### Searching films with (100) faces that contain arsenic for a wanted electron affinity

We search 14 films with (100) faces that contain arsenic for an electron affinity of 4.078 eV, within 0.040 eV, calculating one candidate after another with HSE06@PBE as implemented in GPAW. All calculations start from structures that had already been relaxed with PBE.

From earlier calculations, we have the following values of band gap for the candidates.

| candidate | crystal structure | film | band gap (eV) |
|---|---|---|---|
| In5AsP4(100) | Imm2 | 4.2 Å | 2.4 |
| LiBeAs(100) | – | 9 Å, Li at the surface | 1.7 |
| Ga4In2SbAsP4(100) | – | 8 Å, Sb at the surface | 1.8 |
| Al3As2N(100) | I-4m2 | 9.4 Å | 1.2 |
| Al2Ga3As3P2(100) | Imm2 | 4.0 Å | 2.6 |
| GaIn2AsP2(100) | Imm2 | 4.2 Å | 2.5 |
| Al6Sb2AsP3(100) | C2 | 18.4 Å | 1.4 |
| GaAlAs2(100) | P-4m2 | 18.3 Å | 1.6 |
| Ga5AsP4(100) | Imm2 | 7.9 Å | 1.9 |
| Al4Ga2As3P3(100) | – | 8 Å, P at the surface | 1.9 |
| Al3AsP2(100) | Pmn2_1 | 3.9 Å | 2.9 |
| AlIn2AsP2(100) | Imm2 | 4.2 Å | 2.6 |
| Al2GaAs3(100) | Imm2 | 10.2 Å | 1.5 |
| In3AsP2(100) | I-4m2 | 6.4 Å | 1.2 |

The choice is guided by earlier results for films with (100) faces that contain arsenic: those whose band gap is larger mostly have an electron affinity that is smaller.

Our first calculation, for GaAlAs2(100), yields 3.878 eV. That is too low, so we turn to a crystal with a smaller band gap: Al6Sb2AsP3(100), whose band gap is 1.4 eV. It gives 4.201 eV. A linear estimate from the last two results points to a band gap near 1.5 eV. The nearest remaining candidate is Al2GaAs3(100), at 1.5 eV, which yields 4.099 eV. This is the crystal we were looking for, so the search stops here.